This search looks for the thickness of a film with (101) faces that gives SrAlGaSe4 (P4/nbm) an electron affinity of 3.29 eV, within 0.01 eV. All runs use HSE12 in the unnamed plane-wave code. We relaxed the structures with HSE06 first and then ran the calculations on them. Only a fixed set of settings is available for runs, namely 4.8, 7.2, 9.6 and 12 Å.

Starting at 7.2 Å, we get 3.27 eV. The value is too low, but one run does not show the direction. We try 9.6 Å next and get 3.30 eV. The target of 3.29 eV is met within the tolerance, and the search ends here.